### Searching films that contain aluminium for a chosen ionisation energy

To find which of 12 films that contain aluminium reaches an ionisation energy of 4.711 eV, to within 0.080 eV, the candidates go through PBEsol+D3 calculations in SIESTA 5.4.2 one at a time. These calculations start from structures that had already been relaxed with PBEsol.

Earlier calculations supply one number per candidate, the band gap:

```
candidate           crystal structure    film  band gap (eV)
AlGaInSb3(100)                   Imm2  11.1 Å          0.497
AlGa2As2P(11-20)                 P3m1   5.9 Å          0.268
NaLiAl2Se4(110)                C222_1  13.2 Å          2.472
Al4GaP5(11-20)                    R3m   7.7 Å          1.231
LiAlS2(11-20)                    P3m1   5.6 Å          2.854
GaAlN2(11-20)                    P3m1   6.3 Å          2.320
AlInO3(11-20)                     R3c  10.3 Å          1.854
Al3Ga2Sb4As(11-20)                R3m   4.3 Å          1.394
Al2O3(11-20)                     R-3c   9.5 Å          3.208
AlGaAg2As2I2(100)                  C2   9.2 Å          0.639
LiAlO2(001)                  P4_12_12   7.8 Å          3.776
AlIn3P4(11-20)                   P3m1   6.1 Å          1.193
```

The search is guided by earlier results for films that contain aluminium, in which a larger band gap usually came with a higher ionisation energy.

We begin with LiAlS2(11-20). Its ionisation energy comes out as 6.177 eV.

The result lies above the target. We move to a crystal with a smaller band gap, AlGaAg2As2I2(100) (0.639 eV), and get 4.739 eV.

This is the crystal the search was looking for, found after two runs.